Searching crystals of space group I4/mmm for a given mean nearest-neighbour distance

Target: a mean nearest-neighbour distance of 2.777 Å, within 0.030 Å. Candidates: 15 crystals of space group I4/mmm. Method: PET-OMat-S in UPET, one calculation at a time.

Candidates and their known mean atomic mass:

| candidate | mean atomic mass (u) |
|---|---|
| Ti3Nb2N5 | 39.9 |
| V2Se5 | 71.0 |
| Mg2HgSn2S5 | 64.7 |
| Co2Si | 48.7 |
| CsTi2P2 | 58.1 |
| AlCo2Ni | 50.9 |
| TiBe12 | 12.0 |
| Ag3AuCl4 | 82.8 |
| LiAu2Sb2 | 128.9 |
| Nb4VN5 | 49.3 |
| Ti2NiSi6 | 35.9 |
| MoN | 55.0 |
| VAl3 | 33.0 |
| BaNi2As2 | 80.9 |
| Ta2VC3 | 74.8 |

Earlier results for crystals of space group I4/mmm show a trend. Those with a higher mean atomic mass mostly have a larger mean nearest-neighbour distance. This guides the choice.

The first candidate is MoN. Its mean nearest-neighbour distance comes out at 2.084 Å. The last result is too low. So a crystal with a higher mean atomic mass is next: LiAu2Sb2, with 128.9 u. It gives 2.946 Å. The result is above the target. So the next pick is Ag3AuCl4, with a lower mean atomic mass of 82.8 u. It gives 2.737 Å. Summary of the search. Expected range of the mean atomic mass: 82.8 u to 128.9 u. Untried candidates in that range: none. Closest result: Ag3AuCl4, with 2.737 Å. The search ends without finding the wanted crystal.